Calculations with PET-OMat-S in UPET are used to find which of 12 films with (110) faces that contain nitrogen has a surface energy of 3.07 J/m² to within 0.08 J/m², treating one candidate at a time. The table below lists the mean nearest-neighbour distance of each candidate, as obtained in earlier calculations.

```
candidate,crystal structure,film,mean nearest-neighbour distance (Å)
ZrTi2N2O(110),I4mm,4.4 Å,2.11
Y2ScInN4(110),P4mm,11.9 Å,2.29
InN(110),zinc blende,10.7 Å,2.15
Ca2AuN(110),Cmcm,6.8 Å,2.41
ScAlGaN3(110),I4mm,6.5 Å,2.04
AlN(110),rock salt,22.9 Å,2.00
MgHf2IN3(110),P4/mmm,6.7 Å,2.29
Ti2N(110),I4_1/amd,7.3 Å,2.00
ScN(110),rock salt,11.1 Å,2.17
Ti2SnBrN3(110),P4/mmm,6.5 Å,2.18
Sc3AlInN5(110),I4mm,6.7 Å,2.12
V2N(110),I4_1/amd,5.6 Å,1.90
```

Among films with (110) faces that contain nitrogen, earlier results indicate that a larger mean nearest-neighbour distance mostly goes with a lower surface energy. The search uses this as a guide.

The first crystal taken up is Y2ScInN4(110), and its surface energy is found to be 0.83 J/m². Because the result lies below the target, the choice falls on a crystal with a smaller mean nearest-neighbour distance, namely AlN(110) (2.00 Å). The calculated value is 3.12 J/m². This crystal is therefore the one sought, and the search ends here.